The search covers 16 crystals that contain molybdenum, looking for a formation energy of −0.88 eV/atom with a tolerance of 0.10 eV/atom. Each candidate is calculated separately with PBEsol in Quantum ESPRESSO 7.5.

Earlier calculations provide the mean nearest-neighbour distance of all candidates, as summarized below.

| candidate | structure | mean nearest-neighbour distance (Å) |
|---|---|---|
| Li2HfMoO6 | R3 | 1.936 |
| NbMoO4 | C2/m | 1.973 |
| Mo2Si2CN | Cmmm | 1.966 |
| WMo2 | Fmmm | 2.709 |
| WMo | Ama2 | 2.578 |
| Nb2CrMoN2 | P2_1/m | 2.091 |
| WMoO6 | Imma | 1.815 |
| TaWMo3N5 | P3m1 | 2.162 |
| YInMoGeS8 | I-4m2 | 2.292 |
| Li2TiMoO6 | R3 | 1.860 |
| VMo2N3 | P-3m1 | 2.102 |
| ZnCdWMoO8 | P2 | 1.882 |
| ZrTiMoC | P-6m2 | 2.345 |
| WMoO6 | P4/nmm | 1.813 |
| Al10WMo | P312 | 2.734 |
| ZrMoP | P-62m | 2.564 |

Earlier results show a trend among crystals that contain molybdenum: the mean nearest-neighbour distance and the formation energy mostly rise together, so a larger mean nearest-neighbour distance points to a higher formation energy. The candidates are chosen accordingly.

First, NbMoO4 is calculated, giving a formation energy of −2.26 eV/atom. The next candidate, ZrTiMoC, has a larger mean nearest-neighbour distance of 2.345 Å, chosen because the last result was too low. Its result is −0.26 eV/atom. A straight line through the last two results puts the target at a mean nearest-neighbour distance of about 2.230 Å. Of the remaining candidates, YInMoGeS8 comes nearest with 2.292 Å and gives −0.59 eV/atom. Since the result exceeds the target, the next choice is VMo2N3, whose mean nearest-neighbour distance of 2.102 Å is smaller. It yields −0.87 eV/atom. With this result the crystal sought is found, and no further candidates are examined.